Objective: find the strain along [11-20] under uniaxial stress at which the minimum direct gap of GaIn3Se4 (P3m1) reaches 0.84 eV, within 0.01 eV. Method: r2SCAN+D3(BJ) calculations in GPAW 26.7.0. The set of permitted settings is -2.4, -1.6, -0.8 and 0 %. Runs outside this set are not possible.

Starting at 0 %, the calculation gives 0.78 eV. The first run used an end setting of the range and the result was too low. Only settings on one side remain. The next run uses -0.8 %, which gives 0.84 eV. The target of 0.84 eV is met within tolerance, and the search stops here.